# Young's modulus across crystals of space group P4/mmm: locating a target value

To find a crystal with a Young's modulus of 181.8 GPa within 10.0 GPa among 13 crystals of space group P4/mmm, candidates are calculated one after another with PET-OMat-S in UPET 0.3.1.

Earlier calculations give the volume per atom of each candidate, listed in the table below.

```
candidate     volume per atom (Å³)
Ca4Sc2Mn2O11                12.367
Al6CuPt                     15.060
Ti3Ru2Mo                    15.015
LaInN2                      16.349
Ru2WMo                      14.923
TaCo6Mo                     11.758
Ni2IrRuSi8                  14.361
Fe3Co2Pt                    12.316
Ba2TaInO6                   14.909
Y2GaAg                      23.551
GaInSbN                     19.038
TiCrC2                       9.387
AlInPt5                     16.677
```

Earlier results for crystals of space group P4/mmm show that those with a larger volume per atom mostly have a lower Young's modulus, and this guides the choice of candidates.

First, LaInN2 is calculated, giving a Young's modulus of 150.4 GPa. Since the result falls short of the target, the next choice is Al6CuPt, whose volume per atom of 15.060 Å³ is smaller. It yields 51.6 GPa. Al6CuPt does not follow the rule of thumb, since its result lies further from the target. Factors besides the volume per atom play a part, and the search continues. The next candidate, TiCrC2, has a smaller volume per atom of 9.387 Å³, chosen because the last result was too low. Its result is 366.9 GPa. A linear estimate from the last two results places the target near a volume per atom of 12.717 Å³. The closest remaining candidate is Ca4Sc2Mn2O11 (12.367 Å³), which yields 175.3 GPa. This is the crystal sought, and the search ends.